Sought: the biaxial strain in the (100) plane that brings the minimum direct gap of SnO2 (rutile) to 2.162 eV, within 0.010 eV. Each run uses MGGAC in VASP 6.6.1. The structures used here had earlier been relaxed with r2SCAN. The available settings are -0.75, 0, +0.75 and +1.5 %. No other setting can be run.

Starting at 0 %, the result is 2.250 eV. The value is too high. One run gives no direction, so the next run is at +0.75 %, giving 2.164 eV. This is within the tolerance. The search is complete after two runs.